Our aim is an electron affinity of 3.99 eV for WMoSe4 (Pmmn), within 0.01 eV. The setting to vary is the number of layers, and each run is an r2SCAN+D3(BJ)-ATM calculation in the unnamed code. Runs can be done at 1, 2, 3 and 5 layers, but not at any setting in between or beyond.

The search begins at 1 layer, with a result of 3.84 eV. Starting at one end of the range gave a value below what we want. From here the search can only go one way, so we try 2 layers. The result is 3.88 eV.

The last step went the right way but not far enough, so the next run is at 3 layers, further on. It gives 3.93 eV. That moved in the right direction without getting there, so we go on to 5 layers and get 3.98 eV. This result is close enough, so no further runs are needed.